Locating a crystal with a specified volume per atom among crystals of space group C2/c

The aim is to find, among 12 crystals of space group C2/c, one with a volume per atom of 12.99 Å³ within 0.20 Å³. Candidates are calculated one by one using PBE+U in VASP.

The mean atomic mass of each candidate is already known and is listed below.

```
candidate  mean atomic mass (u)
NiSnF4                     42.2
SrCoSi2O6                  29.9
Sr4CrO6                    45.3
MnCoGe2O6                  35.5
ScMnWO6                    42.2
NiBiO2F2                   56.3
LiCo2F7                    25.8
CrOsO5                     46.0
CoSeO4F                    31.6
Cs4Co2O5                   66.3
CrAg2F5                    45.3
NaMnCu2F7                  30.7
```

Among crystals of space group C2/c, a higher mean atomic mass has mostly gone with a larger volume per atom in earlier results. The search uses this to decide which candidate to try.

1. The search starts with Cs4Co2O5. Its volume per atom comes out at 23.06 Å³.
2. Too high. The next choice is SrCoSi2O6, whose mean atomic mass of 29.9 u is lower, and it yields 11.95 Å³.
3. Drawing a straight line through the two most recent results points to a mean atomic mass near 33.3 u. We therefore try CoSeO4F (31.6 u) and obtain 13.11 Å³.

The value is close enough to 12.99 Å³, so this is the crystal required.